## A survey of crystals of space group C2/m for a chosen density

To find which of 9 crystals of space group C2/m reaches a density of 3.99 g/cm³ within 0.20 g/cm³, the candidates are calculated one after another with VASP at the PBEsol level.

Each candidate's mean atomic mass, known from the outset, is collected in the table that follows.

```
candidate    mean atomic mass (u)
Zr5TiN6                        49
Zn3As2S2Cl8                    46
La4SeSO4                       73
Li2ZnGeO4                      27
Hg2Sn2Te3Se                   138
Al2FeB6                        19
NiCu6                          63
Ti3SnO8                        33
CaLaPd4As4                     90
```

Among crystals of space group C2/m, earlier results indicate that a higher mean atomic mass mostly goes together with a higher density, which served as a guide in selecting the next candidate.

Calculated first, La4SeSO4 has a density of 6.17 g/cm³. Because the last value is too high, Li2ZnGeO4 is chosen next for its lower mean atomic mass of 27 u, yielding 5.02 g/cm³. The value lies above the target, which points to a candidate whose mean atomic mass is lower. For Al2FeB6, with 19 u, the result is 3.99 g/cm³. The crystal thus satisfies the requirement, and the search concluded after three runs.